## Screening single layers for a target effective electron mass

Sought here is a crystal among 9 single layers with an effective electron mass of 0.53 mₑ, within 0.02 mₑ. Values come from r2SCAN in VASP 6.6.1, one candidate at a time. All crystal structures had been relaxed with r2SCAN+rVV10 before these calculations. Earlier calculations give the minimum direct gap of each candidate:

<table>
<tr><th>candidate</th><th>minimum direct gap (eV)</th></tr>
<tr><td>MoTeSe</td><td>1.4</td></tr>
<tr><td>GeSnSb4Te8</td><td>0.8</td></tr>
<tr><td>Ge2Sb4Te5Se3</td><td>0.9</td></tr>
<tr><td>MoTe4Br</td><td>1.3</td></tr>
<tr><td>WMoO6</td><td>2.6</td></tr>
<tr><td>CdH2O2</td><td>2.9</td></tr>
<tr><td>SnBiSbTe4</td><td>0.9</td></tr>
<tr><td>GeSnS3</td><td>2.2</td></tr>
<tr><td>Tl2O</td><td>1.2</td></tr>
</table>

For single layers, a larger minimum direct gap has mostly gone with a larger effective electron mass in earlier results. The choice is guided by that. First up: Ge2Sb4Te5Se3, with an effective electron mass of 0.14 mₑ. Since the result falls short of the target, WMoO6 follows, with a larger minimum direct gap of 2.6 eV, and yields 0.52 mₑ. With a result matching 0.53 mₑ, this crystal is the one looked for. It took two runs.